The question addressed is which biaxial strain in the (100) plane brings the volume per atom of Al4Ni3 (C2/m) to 13.849 Å³, within 0.030 Å³. Answers are obtained from PET-OMAD-S calculations carried out in UPET. Calculations are available only at the following settings: -2.4, -1.2, 0, +1.2 and +2.4 %.

At 0 %, the initial calculation yields 14.136 Å³. The result up to this point is too high. Given that stretching a crystal usually gives it more volume, the setting −2.4 % is examined next. It gives 13.844 Å³.

This value satisfies the tolerance, and the search therefore ends. Interpolated between the runs, the setting that gives exactly 13.849 Å³ lies near −2.36 %.